I want to find the pressure at which the minimum direct gap of H5C9SClO (P-1) reaches 0.993 eV, within 0.010 eV, using LDA calculations in CP2K. All geometries come from an earlier relaxation with r2SCAN+D3(BJ). For this, I am restricted to runs at 0, 2, 4 and 8 GPa.

Run 1 at 0 GPa: 1.247 eV. My starting point was already at the end of the range, and the result there was too high. That leaves only one direction to go, so the next run was 4 GPa, which gave 1.107 eV.

The linear estimate from the last two runs is about 7.3 GPa. I used 8 GPa, the closest setting, and got 1.000 eV. That matches 0.993 eV within tolerance. Done.

Below is each run I described above, listed in the order of running.

| pressure (GPa) | minimum direct gap (eV) |
|---|---|
| 0 | 1.247 |
| 4 | 1.107 |
| 8 | 1.000 |